## Finding the strain along [001] under uniaxial stress that gives BaLiGaP2 (I-4m2) a chosen density

The question is which strain along [001] under uniaxial stress brings the density of BaLiGaP2 (I-4m2) to 4.333 g/cm³, within 0.005 g/cm³. Runs with PBE+D3 in GPAW are used to find it. Each calculation must use one of the settings -2, -1, 0, +1 and +2 %. Settings outside this list are not available.

At 0 %, the result is 4.348 g/cm³. It is known that stretching a crystal usually lowers its density. With the current value too high, this fixes the side on which the next setting lies. The run at +1 % gave 4.322 g/cm³. The target of 4.333 g/cm³ lies between the results for 0 % and +1 %. These two settings are neighbours among those available. Neither result lies within the tolerance. The closer of the two is +1 %, with 4.322 g/cm³. A straight line between the two results reaches the target at about +0.6 %.